**A search through crystals that contain beryllium for a given minimum direct gap**

The task is to find a crystal among 14 crystals that contain beryllium whose minimum direct gap is 2.7 eV. A deviation of 0.1 eV is allowed. We calculate one candidate after another with LDA in FLEUR MaX-R8.1. The atomic positions and cells had already been relaxed with PBEsol.

The table below lists the candidates with their known mean atomic mass.

| candidate | structure | mean atomic mass (u) |
|---|---|---|
| ZnBeS2 | R3m | 34.6 |
| Zn2BeSeS2 | P3m1 | 47.1 |
| BeO | wurtzite | 12.5 |
| BeHgS2 | P3m1 | 68.4 |
| BeCdSeS | R3m | 58.1 |
| BeTe | zinc blende | 68.3 |
| Zn3BeS4 | P3m1 | 41.7 |
| BaBeTe2 | R-3m | 100.4 |
| LiBeP | P4/nmm | 15.6 |
| Zn2BeS3 | P3m1 | 39.3 |
| Zn3BeTe4 | P3m1 | 89.4 |
| BeSe | zinc blende | 44.0 |
| BeCd2Te2S | I-4m2 | 86.8 |
| BeCdSeS | P3m1 | 58.1 |

For crystals that contain beryllium, earlier results link two properties. A higher mean atomic mass mostly comes with a smaller minimum direct gap. We pick candidates with this in mind.

Zn3BeTe4 is calculated first. Its minimum direct gap is 1.4 eV. The last result is too low. We therefore try BeHgS2, whose mean atomic mass of 68.4 u is lower. This gives 0.7 eV. With BeHgS2, the result moved in the wrong direction. The rule of thumb failed here. Other factors besides the mean atomic mass must matter. The search goes on. We are below the target. Next is Zn2BeS3, with a lower mean atomic mass of 39.3 u. Its result is 2.6 eV. This crystal meets the tolerance. The search ends after three runs.